The task is to pick from 12 crystals that contain sulfur the one whose band gap comes within 0.08 eV of 0.61 eV. Calculations with rev-vdW-DF2 in Quantum ESPRESSO are run for one candidate at a time. Before these calculations, the structures were relaxed with PBE, a different method.

Each candidate is listed below together with its mean atomic mass, which is known beforehand.

| candidate | structure | mean atomic mass (u) |
|---|---|---|
| Mg3Se2S | P3m1 | 43.8 |
| InAgS2 | I-42d | 71.7 |
| NaPS3 | C2/m | 30.0 |
| SnPbTeS | Pmm2 | 121.4 |
| InPS3 | Immm | 48.4 |
| TiPbS3 | Amm2 | 70.2 |
| Ge2TeS | Pm | 76.2 |
| Pb2TeS | Pm | 143.5 |
| ZnS | P6_3mc | 48.7 |
| Hg6TeS5 | P3m1 | 124.3 |
| ZnS | wurtzite | 48.7 |
| Sn2Pb2TeSeS2 | Pmm2 | 115.3 |

Earlier results for crystals that contain sulfur show that mean atomic mass and band gap mostly move in opposite directions, so that a higher mean atomic mass tends to go with a smaller value of band gap. We use this to guide the choice among the candidates.

First we calculate ZnS (P6_3mc) and obtain a band gap of 1.86 eV.

The value lies above the target, so the next candidate should have a higher mean atomic mass. We take SnPbTeS, with 121.4 u, and obtain 0.00 eV.

That falls short, so we pick a candidate with a lower mean atomic mass, namely Sn2Pb2TeSeS2 (115.3 u), which yields 0.00 eV.

This is too low, so we turn to a crystal with a lower mean atomic mass: Ge2TeS, whose mean atomic mass is 76.2 u. It gives 0.36 eV.

Since the result is too low, we choose TiPbS3, whose mean atomic mass of 70.2 u is lower. The calculation gives 0.60 eV.

This is the crystal we were looking for, and it took five runs to find it.